A maximum zone-centre phonon frequency without LO shift to order: picking from crystals that contain lead

Among 14 crystals that contain lead, we look for one whose maximum zone-centre phonon frequency without LO shift is 420 cm⁻¹, give or take 20 cm⁻¹, using MACE-MPA-0 in MACE 0.3.16 to calculate one candidate after another. Each candidate's volume per atom has been calculated before. The values are as follows.

```
candidate    structure  volume per atom (Å³)
SrZrSnPbO6         I-4                 14.17
SiGePb            P3m1                 27.98
Zr2HfPb3Se9       P3m1                 30.28
GePbS2O2          Cmmm                 17.51
Zr2HfPb3S9        P3m1                 26.14
CaHf2PbO6        I-42m                 13.65
Ba2SrPb3O9          Pm                 16.31
Zn2PbS3          P-3m1                 19.67
Pb4TeSeS2          R3m                 29.94
SiGePb2O8           Pm                 11.66
CaZr2PbO6        I-42m                 14.11
Si14GePb         P-42m                 21.66
Ba2NbPbO6         Amm2                 16.87
ZnSnPb2Te4        P2/m                 31.75
```

Within crystals that contain lead, earlier results link a larger volume per atom to a lower maximum zone-centre phonon frequency without LO shift in most cases. That link steers the choice.

The first candidate is CaZr2PbO6, with a maximum zone-centre phonon frequency without LO shift of 763 cm⁻¹.

That is too high, so the next candidate should have a larger volume per atom: Zr2HfPb3S9, at 26.14 Å³. It gives 383 cm⁻¹.

That is too low, so the next candidate should have a smaller volume per atom: Si14GePb, at 21.66 Å³. It gives 426 cm⁻¹.

This is the crystal the search was looking for, found after three runs.